The in-plane stress of Ni2Pd2SiGe3 (Pm) was to be brought to 2.013 GPa, within 0.400 GPa, by choice of the biaxial strain in the (001) plane. The runs used PBEsol in VASP. Only the settings -2, -1, +1 and +2 % were available for the runs.

The search began at −1 %, which gave −2.220 GPa. Because more stretching needs more tensile stress and the value so far was too low, the setting +1 % was tried next. It gave 2.015 GPa. That met the target of 2.013 GPa within the tolerance, so the search stopped.